The question is at which share of Sc replaced by Al the Debye temperature of ScN (rock salt) reaches 1218.6 K, within 20.0 K. Calculations with LDA in VASP answer it. Calculations can be performed at 0, 50, 75 and 100 % and at no other setting.

The first run is made at 75 %. It gives 1102.1 K. The value falls short of the target. One result does not fix the direction. A second run at 0 % yields 926.6 K. Turning around, the next run is at 100 %. The result is 1231.5 K. The target of 1218.6 K is met within the tolerance. The search stops here.